The question is at which strain along [001] under uniaxial stress the mean nearest-neighbour distance of ScGaO3 (Pnma) reaches 2.008 Å, within 0.001 Å. I answered it with calculations using PBE in Quantum ESPRESSO. Runs were only possible at -1.5, -0.75, 0, +0.75 and +1.5 %, so the answer is limited to those points.

At 0 %, the first calculation comes out at 2.002 Å. So far the result is too low, and stretching a crystal usually moves its atoms apart. That points to +1.5 %, and running it gave 2.011 Å. The last two results, joined by a straight line, hit the target at roughly +1.00 %. So next is +0.75 %, giving 2.007 Å. With that, the target is met within tolerance and no further runs are needed.